### Searching among crystals that contain carbon for a chosen density

Which of 14 crystals that contain carbon has a density of 13.4 g/cm³, within 0.4 g/cm³? We answer this by calculating candidates one by one with r2SCAN in VASP. The candidates and their known mean atomic mass are these:

<table>
<tr><th>candidate</th><th>structure</th><th>mean atomic mass (u)</th></tr>
<tr><td>ZrSi2C3</td><td>P3m1</td><td>30.6</td></tr>
<tr><td>Si2Ge3Pb2C</td><td>Pmm2</td><td>87.6</td></tr>
<tr><td>ZrSi4C5</td><td>R3m</td><td>26.4</td></tr>
<tr><td>TaNb4CN4</td><td>Amm2</td><td>62.1</td></tr>
<tr><td>Si5Ge2PbC4</td><td>R3</td><td>45.1</td></tr>
<tr><td>ZrHf3PC3</td><td>Pmmm</td><td>86.7</td></tr>
<tr><td>Ga4CO4</td><td>Cmc2_1</td><td>39.4</td></tr>
<tr><td>Si2Sn2C</td><td>R3m</td><td>61.1</td></tr>
<tr><td>Cr4BC</td><td>I422</td><td>38.5</td></tr>
<tr><td>Na3Zr3In2C2</td><td>P-4m2</td><td>59.6</td></tr>
<tr><td>ZrTa7C8</td><td>P2/m</td><td>90.9</td></tr>
<tr><td>TaW2C</td><td>R-3m</td><td>140.2</td></tr>
<tr><td>CrMoCN</td><td>P-6m2</td><td>43.5</td></tr>
<tr><td>Ti6C5</td><td>C2/m</td><td>31.6</td></tr>
</table>

Since earlier results for crystals that contain carbon show that a higher mean atomic mass mostly goes with a higher density, this trend serves as a guide in the search.

We begin with TaNb4CN4, which gives 9.4 g/cm³. That falls short, so a crystal with a higher mean atomic mass is next. For Si2Ge3Pb2C, with a mean atomic mass of 87.6 u, we find 6.3 g/cm³. Here the rule of thumb fails: Si2Ge3Pb2C lies further from the target, which shows that the mean atomic mass is not the only factor. Since the result is too low, we move to TaW2C, whose mean atomic mass of 140.2 u is higher. Its result is 16.5 g/cm³. The result is too high. Following the rule of thumb, we pick ZrTa7C8, which has a lower mean atomic mass of 90.9 u, and obtain 13.3 g/cm³. This is the crystal that was sought, so the search ends here.